Among 16 crystals that contain germanium, one with a reflectance at 589 nm of 25.4 % is sought, within 1.0 %. The candidates are calculated one by one with r2SCAN in VASP 6.6.1. Earlier calculations give the band gap for every candidate. They are listed here.

```
candidate                  band gap (eV)
IrGe (Pnma)                          0.0
Zn2Cu4SiGeSe8 (Amm2)                 0.3
CdCu2GeSe4 (I-42m)                   0.2
CdGeP2 (P-4m2)                       0.0
Zn4SiGeO8 (I-4)                      2.9
MgBe3Ge4P8 (C2)                      1.3
Cu2GeS3 (Cc)                         0.4
TiGeO3 (cubic perovskite)            2.4
BeGeP2 (I-42d)                       1.2
Cu2HgGeTe4 (I-42m)                   0.0
GeSe2 (Pbcn)                         0.0
GeO2 (Pbca)                          2.8
Zn2Cu4GeSnSe8 (Amm2)                 0.0
MgBeGe2P4 (I-4)                      1.5
Sr2SiGeO6 (Pmma)                     1.7
Li8GeSnO8 (Amm2)                     3.9
```

Earlier results for crystals that contain germanium show a trend. Those with a larger band gap mostly have a lower reflectance at 589 nm. This trend guides the choice of candidates.

Candidate one is Li8GeSnO8. Its calculated reflectance at 589 nm is 7.7 %. The result is below the target. The next candidate should have a smaller band gap. That is Sr2SiGeO6, at 1.7 eV, which gives 11.6 %. This is too low. So a crystal with a smaller band gap is next: CdCu2GeSe4, with 0.2 eV. It gives 25.3 %. This crystal reaches 25.4 % within the tolerance. The search stops here.